Runs with SevenNet-0 in SevenNet 0.13.0 were used to locate the biaxial strain in the (001) plane at which the volume per atom of Al2GaInN4 (Cm) equals 12.495 Å³ to within 0.030 Å³. Only -2, -1, 0, +1 and +2 % are available as settings for the runs.

A first calculation at 0 % returns 12.237 Å³. So far the value is too low. The next setting follows from the fact that stretching a crystal usually gives it more volume, which points to +1 %. Its result is 12.376 Å³.

Drawing a straight line through the last two results gives roughly +1.9 %. The next run is at +2 %, the nearest available setting, and gives 12.513 Å³. With this result inside the tolerance, the search is complete after three runs.